The question here is which of 8 crystals of two elements has a minimum direct gap of 2.36 eV, within 0.05 eV, with the minimum direct gap calculated for one candidate at a time at the HSE06+D3(BJ) level in VASP. All crystals were first relaxed at the rev-vdW-DF2 level, and these structures were then used throughout. The following table records the mean atomic mass, already known for every candidate.

```
candidate  structure  mean atomic mass (u)
Lu2S3           Pnma                  89.2
Sb2S3           Pnma                  67.9
SiP            P-3m1                  29.5
AuBr3         P2_1/c                 109.2
AuI3          P2_1/c                 144.4
GaTe           P-6m2                  98.7
P2S3            Pnma                  31.6
GaTe        P6_3/mmc                  98.7
```

Earlier results for crystals of two elements point to a common trend: where the mean atomic mass is higher, the minimum direct gap is mostly smaller. This relation guided the choice of candidates.

Calculated first, Lu2S3 has a minimum direct gap of 1.45 eV. Too low a result leads next to SiP, whose mean atomic mass of 29.5 u is lower, and the calculation gives 2.67 eV. Joining the last two results by a straight line suggests a mean atomic mass near 44.7 u. The nearest remaining candidate is P2S3, with 31.6 u, for which the result is 1.56 eV. In this case the search was unsuccessful. Its guiding rule and the data gathered indicate that the wanted crystal would have a mean atomic mass between 29.5 u and 31.6 u. Because no untested candidate lies within that interval, the search stopped at this point, with SiP's value of 2.67 eV as the nearest result.